The aim is to find, among 8 crystals that contain molybdenum, one with a mean nearest-neighbour distance of 2.79 Å (tolerance 0.01 Å). Each candidate is calculated in turn with rev-vdW-DF2 in CP2K.

Known values of the mean atomic mass for the candidates:

| candidate | structure | mean atomic mass (u) |
|---|---|---|
| NbMoS4 | Cm | 53 |
| WMo3Se3S5 | Pm | 72 |
| MoC | zinc blende | 54 |
| PtWMo2 | P4/mmm | 143 |
| MoTeS | R3m | 85 |
| ReW2MoS8 | Pm | 76 |
| TaNb2MoSe8 | Pmm2 | 91 |
| TaMoSe2S2 | P-6m2 | 83 |

Following earlier results for crystals that contain molybdenum, in which a higher mean atomic mass mostly came with a larger mean nearest-neighbour distance, the choice is made accordingly.

For TaMoSe2S2, the first candidate, the result is 2.51 Å. Too low. Next is PtWMo2, with the higher mean atomic mass of 143 u, giving 2.79 Å. The target, 2.79 Å, is met within tolerance, so the search ends with this crystal after two runs.